**Data on K (bcc): pressure and the resulting density**

This section records a search for the pressure that brings the density of K (bcc) to 1.27 g/cm³, with a tolerance of 0.03 g/cm³. All runs use PBEsol in Quantum ESPRESSO 7.5. Calculations are available only at the following settings: 0, 2, 4 and 6 GPa.

The search begins at 6 GPa, which gives 1.63 g/cm³. As the result to date is too high, and because pressure raises the density, the search moves to 4 GPa. This gives 1.47 g/cm³. A linear estimate from the last two runs puts the target at about 1.5 GPa. The closest setting available is 2 GPa, and it gives 1.27 g/cm³. That is close enough to 1.27 g/cm³, and no further runs are made. In total three runs were needed.